We search 11 crystals that contain aluminium for one with a transverse speed of sound of 1.906 km/s (to within 0.050 km/s), calculating candidates one by one with SevenNet-0 in SevenNet.

The table below gives the known mean atomic mass of every candidate.

\begin{tabular}{lr}
\hline
candidate & mean atomic mass (u) \\
\hline
AlInS3 (R-3) & 47.6 \\
AlInCo2Cu2 (P3m1) & 64.5 \\
YAlIn2O6 (R3) & 44.2 \\
AlCuPt (P3m1) & 95.2 \\
Al4GaB3As8 (Cm) & 50.6 \\
AlGaW2S8 (Cm) & 60.1 \\
ScAlCd4O7 (P6\_3/mmc) & 48.7 \\
Al2SbP (P-4m2) & 51.7 \\
AlRhMo (Pmmm) & 75.3 \\
AlGaInP3 (P3m1) & 50.7 \\
AlN (rock salt) & 20.5 \\
\hline
\end{tabular}

In earlier results for crystals that contain aluminium, candidates with a higher mean atomic mass were mostly those with a lower transverse speed of sound. This informs which one we try next.

YAlIn2O6 comes first, and its transverse speed of sound is 3.305 km/s. To bring the value down, the search moves to a higher mean atomic mass and takes AlInCo2Cu2 (64.5 u), which gives 2.314 km/s. Fitting a straight line to the last two results gives a mean atomic mass near 72.9 u. Running AlRhMo, at 75.3 u, yields 1.938 km/s. This crystal fits the search, and no further candidates need to be checked.